Here we search among 11 crystals of space group P-6 that contain phosphorus for one with a volume per atom of 11.53 Å³, within 0.10 Å³. Each candidate is calculated in turn with PBE in VASP. The mean atomic mass needs no new calculation. The values for all candidates are these:

| candidate | mean atomic mass (u) |
|---|---|
| Ti2Co12P7 | 48.6 |
| Sm2Co12P7 | 58.3 |
| NdErFe12P7 | 57.1 |
| Nd2Fe12As4P3 | 64.3 |
| Tm2Co12P7 | 60.1 |
| Ti2Fe12P7 | 46.8 |
| Zn2Co9Ni3P7 | 50.2 |
| PrErCo12P7 | 58.7 |
| Nd2Mn6Fe6P7 | 55.7 |
| Ge3Sn3P5N3 | 55.1 |
| Dy2Fe3Ru9P7 | 77.1 |

To choose the next candidate, we rely on a trend seen in earlier results for crystals of space group P-6 that contain phosphorus: a higher mean atomic mass mostly comes with a larger volume per atom.

For the first candidate, Nd2Mn6Fe6P7, the calculation gives 12.80 Å³. To bring the result down, we choose Zn2Co9Ni3P7, whose mean atomic mass is lower at 50.2 u. The calculation gives 11.49 Å³. This crystal meets the target of 11.53 Å³ within the tolerance, which ends the search after two runs.